**Share of Pt replaced by Au and the shear modulus of Pt (fcc)**

Calculations with PBEsol in VASP are used to locate the share of Pt replaced by Au at which the shear modulus of Pt (fcc) equals 40.51 GPa to within 2.00 GPa. Runs are available only at 0, 25, 50, 75 and 100 %.

Run 1 at 75 %: 25.64 GPa. The result is below the target. To learn the direction, a run at 50 % follows, which gives 41.33 GPa. This is within the tolerance, and the search ends. Linear interpolation between the runs places the exact value of 40.51 GPa at about 51.3 %.